For Ti2NbAl9 (C2/m), we seek the biaxial strain in the (001) plane that brings the density to 3.70 g/cm³, allowing a deviation of 0.01 g/cm³. The values come from UPET calculations with PET-MAD-S 1.6. Calculations are available at 0, +1, +2 and +3 % and at no other settings.

We begin at 0 %, where the calculation yields 3.81 g/cm³. So far the result is too high. It is known that stretching a crystal usually lowers its density, and this points the search toward +2 %. The value there is 3.70 g/cm³. That is close enough to the target of 3.70 g/cm³, so no further run is needed.